I am looking for the isotropic strain at which the pressure of Au (fcc) comes to 23 GPa (within 2 GPa), using LDA in the unnamed plane-wave code. My runs are restricted to -3, -2.5, -2, -1.5, -1, -0.5, +0.5, +1, +1.5, +2, +2.5 and +3 %.

I started at -1 %, which gives 6 GPa. The value so far was too low. Since compressing the lattice raises the pressure, I moved to -2.5 %, on the side this points to, and obtained 18 GPa. The linear estimate from the last two runs is about -3.12 %. At -3 %, the nearest setting I can use, the result is 23 GPa. This is within the tolerance, so I stopped the search after three runs.